## Matching a wanted uniaxial stress in LaAgO2 (R-3m) by changing the strain along [0001] under uniaxial stress

I search for the strain along [0001] under uniaxial stress that gives LaAgO2 (R-3m) a uniaxial stress of 1.38 GPa, within 0.20 GPa. The runs use PET-OMAD-S in UPET. I can run the calculations at -2, -1, +1 and +2 % and at no other settings.

Starting at -2 %, I get a value of -2.10 GPa. The value so far is too low. Since more stretching needs more tensile stress, I move to -1 %, which gives -0.96 GPa. The linear estimate from the last two runs puts the target at about +1.1 %. At +1 %, the closest setting I can use, the value is 0.79 GPa. Going by a straight line through the last two points, the target lies at about +1.7 %. So I take +2 %, the nearest setting, which gives 1.38 GPa. This meets the target 1.38 GPa within the tolerance, so no further runs are needed.